The aim was a band gap of 1.355 eV for InS (Pnnm), to within 0.020 eV, by adjusting the biaxial strain in the (100) plane. The calculations used PBE in GPAW 26.7.0. Please keep in mind that only 0, +1.2, +2.4 and +3.6 % can be computed. Intermediate settings are not accessible.

At 0 %, the calculation gives 1.520 eV. With the first run at the end of the available range giving a value that is too high, all remaining settings lie on one side of it. Of these, +2.4 % is tried next and gives 1.207 eV. Linearly, the target would be reached at about +1.3 %. The nearest setting available is +1.2 %, and it yields 1.349 eV. This meets the target within the tolerance. The search is complete after three runs.